At which biaxial strain in the (001) plane does the effective electron mass of BaCaTi2O6 (Amm2) come to 0.78 mₑ? The tolerance is 0.01 mₑ. To answer this, I ran PBE calculations in VASP 6.6.1. We were limited to runs at -1, 0, +1 and +2 %.

The first calculation is at 0 %. The result is 0.80 mₑ. This is too high. One result is not enough to tell which way to change the setting. I therefore tried -1 %, which gives 0.78 mₑ. The target is met at -1 %. The value there is 0.78 mₑ. The whole search used two runs.